## Among crystals that contain tellurium, a crystal with the wanted band gap

We search 11 crystals that contain tellurium for a band gap of 0.87 eV, within 0.08 eV, and calculate the band gap for one candidate at a time with revPBE in FLEUR. The calculations use crystal structures that we relax beforehand with PBEsol.

Each candidate comes with a known mean atomic mass, listed in the table below.

\begin{tabular}{lr}
\hline
candidate & mean atomic mass (u) \\
\hline
Mg4TeSe3 (P3m1) & 58 \\
CdTe (P6\_3mc) & 120 \\
Cs2TeCl6 (Fm-3m) & 67 \\
MnCoTe (half-Heusler) & 80 \\
Ba2ZnTeO6 (Fm-3m) & 56 \\
ZnTe (wurtzite) & 96 \\
CdTe (wurtzite) & 120 \\
Ca4TeS3 (Pm-3m) & 48 \\
HgTe (zinc blende) & 164 \\
MgZnTe2 (P-4m2) & 86 \\
HfSiTe (P4/nmm) & 111 \\
\hline
\end{tabular}

Earlier results show a trend for crystals that contain tellurium. When their mean atomic mass is higher, their band gap is mostly smaller, so I let this guide the choice.

Our first calculation treats Ba2ZnTeO6 and gives a band gap of 1.04 eV. With the result above the target, we turn to a higher mean atomic mass. The candidate Cs2TeCl6 has a mean atomic mass of 67 u and gives 2.69 eV. With Cs2TeCl6, the result moves the wrong way, contrary to the rule of thumb. This shows that more than the mean atomic mass matters, so we keep searching. Because the result is too high, we move to a higher mean atomic mass and choose CdTe (P6_3mc) (120 u). Its result is 0.92 eV. The search stops here, after three runs, because this crystal meets the target closely enough.